Which of the crystals that contain oxygen had the wanted band gap

The goal was to find, among 12 crystals that contain oxygen, a crystal with a band gap of 0.587 eV, give or take 0.100 eV. Candidates were calculated one by one with PBE+D3 in CP2K. Before these calculations, the crystal structures had been relaxed with PBE+D3(BJ). For each candidate, the mean atomic mass was known beforehand:

```
candidate,structure,mean atomic mass (u)
BiIO,P4/nmm,117
Zn3In2O6,P3m1,47
LiGeH3O3,Pna2_1,16
CdPb3O4,P4mm,100
Ag2SO4,Fddd,45
AlGaO3,R3m,29
AlAgSeO,R3m,57
Al2AsNO8,P222,23
Al2AsPO8,P222,24
InAgO2,P4mm,64
Cd2Au2O5,P-3m1,78
ZnI2O6,P3,46
```

The choice of candidates drew on a pattern seen earlier in crystals that contain oxygen: where the mean atomic mass was higher, the band gap was mostly smaller.

1. The first candidate was Ag2SO4, with a band gap of 1.183 eV.
2. Too high, and the search moved to a higher mean atomic mass, choosing AlAgSeO (57 u), which gave 0.000 eV.
3. The last two points, on a straight line, placed the target at a mean atomic mass of about 51 u. Among those left, Zn3In2O6 with 47 u came closest. Its result was 0.560 eV.

The match was close enough to 0.587 eV, and the search among the crystals ended with this one.